What biaxial strain in the (001) plane brings the maximum atomic spin moment of MnCoNiPt (Pmmm) to 3.859 μB, within 0.005 μB? This was settled by calculations with r2SCAN, using VASP. All structures used here had first been relaxed with PBE. Runs can only be carried out at the following settings: 0, +1.5, +3 and +4.5 %.

A value of 3.765 μB was obtained from the first run, at 0 %.

Since the first run already used an extreme setting and its value came out too low, the search could only continue in one direction. The next run was made at +1.5 %, which gave 3.806 μB.

A straight line through the last two runs reaches the target at about +3.4 %. The nearest available setting, +3 %, was run next and gave 3.838 μB.

From a straight line through the last two runs, the target is expected at about +4.0 %. The closest available setting is +4.5 %, and it gave 3.860 μB.

The target of 3.859 μB is met within the tolerance, so no further runs were needed.